Which of 16 crystals that contain yttrium has a mean nearest-neighbour distance of 2.411 Å, within 0.040 Å? The mean nearest-neighbour distance is calculated for one candidate at a time with PET-OMAD-S in UPET.

Each candidate is listed below with its mean atomic mass, which is already known.

| candidate | structure | mean atomic mass (u) |
|---|---|---|
| YGa3In2N6 | P31m | 50.98 |
| YAl4N5 | I4/m | 26.69 |
| YRh | CsCl type | 95.91 |
| Y3GaN4 | P3m1 | 49.06 |
| Y3Al3Ga2N8 | Cm | 37.45 |
| YB2 | P6/mmm | 36.84 |
| YScAl2N4 | Pmmm | 30.48 |
| Cs2YAgI6 | P4/mmm | 122.40 |
| YAsO4 | I4_1/a | 37.97 |
| YAuO2 | P6_3/mmc | 79.47 |
| Y2GaInAs4 | P4/mmm | 82.76 |
| YTeF | R-3m | 78.50 |
| Y3InN4 | R-3m | 54.70 |
| YAl2Ge2 | P-3m1 | 57.63 |
| YAl3O6 | C2/m | 26.58 |
| YHfN2 | R-3m | 73.85 |

Earlier data on crystals that contain yttrium link the mean atomic mass to the mean nearest-neighbour distance. A higher mean atomic mass there mostly means a larger mean nearest-neighbour distance. This directs the search.

Starting with Y2GaInAs4 gives 2.821 Å. This is too high. A crystal with a lower mean atomic mass is next: Y3InN4, with 54.70 u. It gives 2.394 Å. The search ends with this crystal, after two runs. Its result is within the tolerance.